Target: an elastic constant C12 of 34 GPa, within 2 GPa, among 9 crystals that contain cadmium. Calculations are MACE-MPA-0 in MACE 0.3.16, one candidate per run.

The mean nearest-neighbour distance for every candidate is known from previous runs. Here they are:

```json
[
  {"candidate": "Cd6TeSe2S3", "structure": "P3m1", "mean nearest-neighbour distance (Å)": 2.6296},
  {"candidate": "Cd2Hg2SeS3", "structure": "P3m1", "mean nearest-neighbour distance (Å)": 2.6035},
  {"candidate": "Mg4CdO5", "structure": "I4/m", "mean nearest-neighbour distance (Å)": 2.0917},
  {"candidate": "CdZnS2", "structure": "I-42d", "mean nearest-neighbour distance (Å)": 2.4159},
  {"candidate": "BaSrCd4As4", "structure": "P-3m1", "mean nearest-neighbour distance (Å)": 2.8727},
  {"candidate": "CdCuO2", "structure": "R3m", "mean nearest-neighbour distance (Å)": 2.0410},
  {"candidate": "MgCdO2", "structure": "R3m", "mean nearest-neighbour distance (Å)": 2.0477},
  {"candidate": "MgCd4O5", "structure": "R-3m", "mean nearest-neighbour distance (Å)": 2.3202},
  {"candidate": "MgZn2CdS4", "structure": "P3m1", "mean nearest-neighbour distance (Å)": 2.4072}
]
```

Earlier results for crystals that contain cadmium show that those with a larger mean nearest-neighbour distance mostly have a lower elastic constant C12. I use this to choose the next candidate. The first candidate is Mg4CdO5, and its elastic constant C12 comes out as 84 GPa. To bring the value down I chose Cd2Hg2SeS3, whose mean nearest-neighbour distance of 2.6035 Å is larger. Its result is 39 GPa. A straight line through the last two results puts the target at a mean nearest-neighbour distance of about 2.6604 Å. Among those left, Cd6TeSe2S3 comes nearest (2.6296 Å), and it gives 33 GPa. This is within tolerance, so the search ends here after three runs.